We want to find the biaxial strain in the (001) plane at which the Fermi velocity of TaCrN2 (P4/mmm) comes to 6.13 ×10⁵ m/s, to within 0.03 ×10⁵ m/s, using LDA calculations in FLEUR MaX-R8.1. We did not relax the structures with the same method. They had been relaxed with PBEsol before these calculations. The calculations can be done at 0, +1.5, +3 and +4.5 % and at no other settings.

Our first calculation was done at 0 %. It gives 6.36 ×10⁵ m/s.

The first run already used the setting at the end of the range, and its value came out too high. Only settings on one side remain, so the next run used +3 %, which gave 5.87 ×10⁵ m/s.

Taking a straight line through the last two runs, we expect the target near +1.4 %. The run at +1.5 %, the nearest setting available, gives 6.14 ×10⁵ m/s.

That meets the target of 6.13 ×10⁵ m/s within the tolerance, which ends the search after three runs.